At which pressure does AlH3 (R-3c) have an elastic constant C12 of 25 GPa? A deviation of up to 3 GPa is accepted. The search uses PBEsol calculations run in Quantum ESPRESSO. No runs can be made at settings other than 0, 5, 10, 15 and 20 GPa.

The first setting is 0 GPa. It yields −10 GPa. Run 1 used the outermost setting. The value was below the target. Settings past this end do not exist. The search therefore continues inward with 5 GPa. This run gives 9 GPa. The last two results define a straight line. It meets the target near 9.2 GPa. The next run is at 10 GPa, the nearest available setting, and gives 25 GPa. This lies within the tolerance. The search ends after three runs.

The table that follows records each run of the procedure above in its order of execution.

```
pressure (GPa)	C12 (GPa)
0	-10
5	9
10	25
```